Calculations with PBE+D3(BJ) in VASP are used to locate the biaxial strain in the (001) plane at which the in-plane stress of Al4Te3Se3 (P2/m) reaches 1.604 GPa to within 0.200 GPa. Runs are limited to -1.5, -0.75, +0.75 and +1.5 %, and no intermediate settings are available.

At -1.5 %, the starting point, the result is -1.714 GPa. So far the value is too low. It is known that more stretching needs more tensile stress. The search therefore moves to +0.75 %, which gives 0.843 GPa. From the last two runs, a linear estimate puts the target at roughly +1.42 %. The run at +1.5 %, the nearest available setting, gives 1.721 GPa. With this, the target of 1.604 GPa is met within the tolerance, and the search stops here.

For reference, every run discussed so far is summarised below, in the order in which it was made.

```
strain (%)  in-plane stress (GPa)
-1.5                       -1.714
0.75                        0.843
1.5                         1.721
```